Which share of N replaced by O gives Al5GaN6 (Cm) the wanted lattice parameter a

To find the share of N replaced by O that gives Al5GaN6 (Cm) a lattice parameter a of 11.425 Å within 0.001 Å, I ran PET-MAD-S 1.6 calculations in UPET 0.3.1. We can only run the calculations at 0, 5.56, 8.33 and 16.67 %.

At 0 %, the first run gives 11.400 Å.

With the first run at the limit of the range giving a value that was too low, every remaining setting lies on one side of it. Next in line was 8.33 %, which gave 11.408 Å.

Since the last step helped but not enough, the next setting is 16.67 %, which gives 11.426 Å.

This meets the target of 11.425 Å within the tolerance, and the search stops after three runs.

Exactly 11.425 Å would correspond to about 16.21 %, by interpolation between the runs.